Using SIESTA 5.4.2 and LDA, the formation energy is calculated for candidates from a set of 15 crystals of space group Amm2, one at a time, until a value within 0.07 eV/atom of -1.66 eV/atom is found. The volume per atom of each candidate, known from earlier calculations, is listed below.

```json
[
  {"candidate": "ScZr2Ru3P3", "volume per atom (Å³)": 14.65},
  {"candidate": "IrWO5", "volume per atom (Å³)": 12.70},
  {"candidate": "Ga4SbP3", "volume per atom (Å³)": 21.80},
  {"candidate": "HgPb3Te3Se", "volume per atom (Å³)": 30.13},
  {"candidate": "SiGe6Pb", "volume per atom (Å³)": 24.39},
  {"candidate": "CdPb5Se2S4", "volume per atom (Å³)": 24.86},
  {"candidate": "In4As3P", "volume per atom (Å³)": 27.18},
  {"candidate": "NbSb2AsO10", "volume per atom (Å³)": 15.12},
  {"candidate": "Hf3Co2RuB3", "volume per atom (Å³)": 11.62},
  {"candidate": "Al4As3P", "volume per atom (Å³)": 22.04},
  {"candidate": "Mg3CdO4", "volume per atom (Å³)": 13.27},
  {"candidate": "Zn2Cd2TeSeS2", "volume per atom (Å³)": 24.30},
  {"candidate": "Hf3Ti3Al2Ni", "volume per atom (Å³)": 16.90},
  {"candidate": "Ga4As3P", "volume per atom (Å³)": 21.85},
  {"candidate": "Si7Sn", "volume per atom (Å³)": 21.53}
]
```

For crystals of space group Amm2, earlier results indicate that volume per atom and formation energy mostly rise together: a larger volume per atom goes with a higher formation energy. This relation is used to select candidates.

Candidate 1: IrWO5. Calculated formation energy: -1.78 eV/atom. Below target. Selecting a larger volume per atom: Mg3CdO4, volume per atom 13.27 Å³, result -2.49 eV/atom. The value for Mg3CdO4 deviates from the trend expected from its volume per atom. Factors other than volume per atom evidently contribute. The search goes on. To raise the result, Si7Sn is chosen, whose volume per atom is larger (21.53 Å³). Its value is 0.08 eV/atom. Linear estimate: target at volume per atom ≈ 15.94 Å³. Nearest remaining candidate: NbSb2AsO10, volume per atom 15.12 Å³. Result: -1.62 eV/atom. This crystal is the one sought, and the search ends.